# Screening crystals that contain titanium for a target Debye temperature

Which of 9 crystals that contain titanium has a Debye temperature of 381.2 K, within 20.0 K? We calculate the Debye temperature for one candidate at a time with PET-OMAD-S in UPET 0.3.1. Earlier calculations provide the mean nearest-neighbour distance for all candidates, as listed here.

```
candidate	structure	mean nearest-neighbour distance (Å)
TiTaNb2	Pmmm	2.813
TiMo4	Fmmm	2.689
MgTiO3	R-3	1.898
ZrTi2NbSi8	Pm	2.506
Ti3CN2	P-3m1	2.103
TiMoN2	P4/mmm	2.123
Ti2Ta4WC7	Cm	2.162
TiTaCN	P4/mmm	2.158
ZrTi2CN2	I4/mmm	2.105
```

Among crystals that contain titanium, a larger mean nearest-neighbour distance mostly goes with a lower Debye temperature. Earlier results show this, and the search uses it.

1. Candidate 1 is TiTaCN, with a result of 604.0 K.
2. Above the target, so we move to a larger mean nearest-neighbour distance. ZrTi2NbSi8 has 2.506 Å and gives 596.5 K.
3. The result is above the target. Next is TiTaNb2, whose mean nearest-neighbour distance is larger, at 2.813 Å. It gives 185.1 K.
4. A straight line through the last two results puts the target at a mean nearest-neighbour distance of about 2.667 Å. Among those left, TiMo4 comes nearest (2.689 Å). It gives 375.1 K.

This crystal is the match. The search took four runs.